VASP 6.6.1 calculations with r2SCAN guide the search. The target is a density of 9.370 g/cm³ for Hf3Ti3C4 (P3m1), within 0.040 g/cm³. We vary the pressure. Only a fixed set of settings is available: 0, 4, 8, 12 and 16 GPa.

The search starts at 0 GPa, with a result of 8.714 g/cm³. Physics points the way here: pressure raises the density. With the value too low, we pick 4 GPa. The result is 8.941 g/cm³. We draw a straight line through the last two results. It hits the target near 11.6 GPa. We run at 12 GPa, the closest setting, and get 9.354 g/cm³. The result is within the tolerance, so no further run is needed.